Question: at which share of Si replaced by Ge does the formation energy of ZrHfCo4Si4 (Cmmm) reach −0.7670 eV/atom, within 0.0200 eV/atom? The answer is obtained from PBEsol calculations in GPAW. Calculations are available only at 0, 25, 50, 75 and 100 %.

The search begins at 0 % with a result of −0.8504 eV/atom. The value from the first run, taken at the outermost setting, was too low. This left one side of the range open, and 25 % was tried next, with the result −0.7664 eV/atom. The deviation from the target −0.7670 eV/atom is within the tolerance, so the search stops here. The setting for exactly −0.7670 eV/atom, interpolated from the runs, is about 24.8 %.